### Crystals with the cubic perovskite structure: a search by effective electron mass

Goal: an effective electron mass of 0.178 mₑ, within 0.010 mₑ. Candidates: 10 crystals with the cubic perovskite structure. Method: r2SCAN+D3(BJ) in VASP 6.6.1, one candidate per run.

Each candidate has a known minimum direct gap from earlier calculations. See the table.

| candidate | minimum direct gap (eV) |
|---|---|
| CsCaF3 | 8.1 |
| CsPbBr3 | 2.0 |
| RbCdCl3 | 3.3 |
| CsSrF3 | 7.2 |
| CsCdF3 | 5.3 |
| CsPbCl3 | 2.4 |
| RbPbCl3 | 2.3 |
| CsPbI3 | 1.6 |
| CsPbF3 | 3.1 |
| RbSnCl3 | 0.8 |

Earlier results for crystals with the cubic perovskite structure help here. In these, the effective electron mass is mostly larger when the minimum direct gap is larger.

We begin with RbPbCl3 and get 0.270 mₑ.

Too high. Next is RbSnCl3, whose minimum direct gap is smaller (0.8 eV). The result is 0.157 mₑ.

A straight line through the last two results puts the target at a minimum direct gap of about 1.1 eV. Of those left, CsPbI3 comes nearest, with 1.6 eV. It gives 0.174 mₑ.

So this is the crystal we wanted. It meets 0.178 mₑ.